**Finding a target Debye temperature among crystals that contain phosphorus**

Among 11 crystals that contain phosphorus, I looked for one with a Debye temperature of 422.11 K to within 10.00 K, running PBE in the unnamed code on one candidate after the other.

Here is the mean nearest-neighbour distance of each candidate, taken from earlier calculations:

\begin{tabular}{lrr}
\hline
candidate & structure & mean nearest-neighbour distance (Å) \\
\hline
AlGaPN & Pmm2 & 2.08 \\
AlGa2As2P & Pm & 2.43 \\
Al4GaAs4P & R3m & 2.45 \\
B2PN & P3m1 & 1.70 \\
GaIn2Sb2P & P3m1 & 2.65 \\
Cd2P2O7 & C2/m & 1.68 \\
Ga2SbP & P-4m2 & 2.52 \\
GaIn4P5 & I-4m2 & 2.53 \\
LiZnP & half-Heusler & 2.49 \\
GaP & wurtzite & 2.38 \\
NbP & NiAs type & 2.54 \\
\hline
\end{tabular}

Among crystals that contain phosphorus, a larger mean nearest-neighbour distance has mostly gone with a lower Debye temperature in earlier results, so the next candidate is chosen accordingly.

For GaIn2Sb2P, the first candidate, the result is 229.28 K. The last result lies below the target. Going to a smaller mean nearest-neighbour distance, the choice is GaP with 2.38 Å, giving 425.53 K. The value is acceptably close to 422.11 K, which makes this crystal the answer.